### Which share of S replaced by Se gives Sb2S3 (R-3m) the volume per atom we want?

At which share of S replaced by Se does the volume per atom of Sb2S3 (R-3m) reach 24.0 Å³, within 0.1 Å³? I answer this with PBE+D3(BJ) calculations in VASP. For this exercise, runs are possible at 0, 16.7, 50, 83.3 and 100 % only.

I start at 100 % and get 26.2 Å³. Too high on the first run, at a setting that cannot be pushed further: so the remaining candidates all lie on one side. The next run uses 83.3 % and gives 25.8 Å³. I moved in the right direction but fell short, so the next run is at 16.7 %, further on. It gives 24.1 Å³. That is within the tolerance, which ends the search.